This section describes a search for the biaxial strain in the (10-10) plane that brings the volume per atom of Ga2CS (P3m1) to 17.03 Å³, within a tolerance of 0.05 Å³. All runs used PBEsol in SIESTA. The setting can take only the values 0, +1.2, +2.4 and +3.6 %, and no other values were available for the calculations.

The search begins at 0 %, with a result of 16.10 Å³. At this point the value is too low. It is known that stretching a crystal usually gives it more volume. Following this, we chose +2.4 %, which gives 16.72 Å³. Fitting a straight line to the last two points gives an estimate of about +3.6 %. The next run is at the nearest available setting, +3.6 %, and gives 17.04 Å³. This is within the tolerance, so the search is complete.